We ask at which share of In replaced by Al the lattice parameter c of InO (I4/mmm) reaches 8.302 Å, within 0.060 Å, and answer with HSE06 calculations in VASP. We treat the settings as a discrete list: 0, 25, 50, 75 and 100 %. A run at any value outside this list is not possible.

We begin at 25 %, which gives 9.320 Å. The result is above the target. To find the direction, we run at 0 % as well, and obtain 9.490 Å. The value drifts the wrong way, so we switch to the other side with 75 % and obtain 8.724 Å.

The last step goes the right way but not far enough, so we move on to 100 %. It gives 8.293 Å. We are now within the tolerance, so no further run is needed. The search takes four runs in total. Exactly 8.302 Å corresponds, by interpolation between the runs, to about 99.5 %.